I looked for the biaxial strain in the (10-10) plane at which the in-plane stress of Ni4CuAgSn2 (R-3m) comes to 2.112 GPa, within 0.200 GPa, using MACE-MPA-0 in MACE. The setup allows runs at -1.5, -0.75, +0.75 and +1.5 % and at no other settings.

I started at -1.5 %, which gives -1.642 GPa. The value so far is too low. Since more stretching needs more tensile stress, the next run was -0.75 %, which gave -0.874 GPa. From a straight line through the last two points, the target falls at about +2.17 %. At +1.5 %, the nearest setting, the result is 1.974 GPa. The result is within the tolerance. The search is finished after three runs.